Sought: the strain along [001] under uniaxial stress at which ZrVW (Imma) has a density of 10.168 g/cm³, within 0.009 g/cm³. Calculated with PET-MAD-S 1.6 in UPET. No settings other than -1.2, 0, +1.2 and +2.4 % are available for runs.

First run at 0 %: 10.235 g/cm³. The current value is too high. It is known that stretching a crystal usually lowers its density. The next setting is therefore +2.4 %, giving 10.149 g/cm³. The results at 0 % and +2.4 % bracket the target. At +1.2 %, between them, the result is 10.194 g/cm³. No setting meets the tolerance. The target of 10.168 g/cm³ lies between the results for the neighbouring settings +1.2 % and +2.4 %, but neither is close enough. The closer is +2.4 %, with 10.149 g/cm³. A straight line between the two reaches the target at about +1.9 %.